We wish to determine the biaxial strain in the (10-10) plane that brings the density of Al2GaN3 (P3m1) to 4.09 g/cm³, to within 0.01 g/cm³. The calculations are made in UPET with PET-OMat-S. In the present case, a calculation can be run at -0.75, 0, +0.75 and +1.5 % only.

To begin with, we try 0 %, and the result is 4.16 g/cm³. The value so far is too high. We know that stretching a crystal usually lowers its density, so the next setting to try is +0.75 %. It gives 4.12 g/cm³. The last two runs define a straight line, which crosses the target at approximately +1.31 %. At the nearest available setting, +1.5 %, we obtain 4.07 g/cm³. The results for +0.75 % and +1.5 % bracket the target of 4.09 g/cm³, and there is no setting between them. Neither result lies within the tolerance. The best we can report is +1.5 %, which gives 4.07 g/cm³, together with a linear estimate of about +1.20 % for the setting that would meet the target.